We have 10 crystals of space group I-42m that contain nitrogen and want one with a band gap of 3.042 eV, within 0.100 eV. The band gap is calculated for one candidate at a time, with PBE using VASP 6.6.1. The following table lists the candidates together with their mean atomic mass, which is already known.

<table>
<tr><th>candidate</th><th>mean atomic mass (u)</th></tr>
<tr><td>AlFe6PN2</td><td>42.10</td></tr>
<tr><td>Al2GaBN4</td><td>23.82</td></tr>
<tr><td>Sr3Li4PbN4</td><td>46.15</td></tr>
<tr><td>ScAlIn2N4</td><td>44.70</td></tr>
<tr><td>AlGaIn2N4</td><td>47.80</td></tr>
<tr><td>SrLi4Pb3N4</td><td>66.08</td></tr>
<tr><td>Al4As3N</td><td>43.34</td></tr>
<tr><td>K2Li2HfTiN4</td><td>37.45</td></tr>
<tr><td>Ga4As3N</td><td>64.71</td></tr>
<tr><td>GaAl3N4</td><td>25.84</td></tr>
</table>

In earlier results for crystals of space group I-42m that contain nitrogen, the mean atomic mass and the band gap have mostly moved in opposite directions, so that a higher mean atomic mass usually means a smaller band gap. We follow this pattern when choosing the next candidate. The first candidate is AlFe6PN2, with a band gap of 0.000 eV. Below the target: a lower mean atomic mass is needed, and Al2GaBN4, at 23.82 u, gives 3.107 eV. That is close enough to 3.042 eV, and the search ends with this crystal.